The question for Si2GeSnO8 (Pmmm) is at which strain along [010] under uniaxial stress its density reaches 5.578 g/cm³, within 0.007 g/cm³. We answer it with rSCAN calculations in VASP 6.6.1. The setup allows runs at 0, +0.8, +1.6 and +2.4 % only, and nothing in between.

Our first calculation was done at 0 %. It gives 5.595 g/cm³.

Our current value was too high. Physics helps here: stretching a crystal usually lowers its density. That fixes the side of the next setting, +0.8 %, and the run there gave 5.558 g/cm³. Settings 0 % and +0.8 % sit next to each other and their results enclose the target of 5.578 g/cm³. Neither is close enough to count. The nearer one is 0 %, which gave 5.595 g/cm³. Drawing a straight line between the two results, the target would be met at roughly +0.37 %.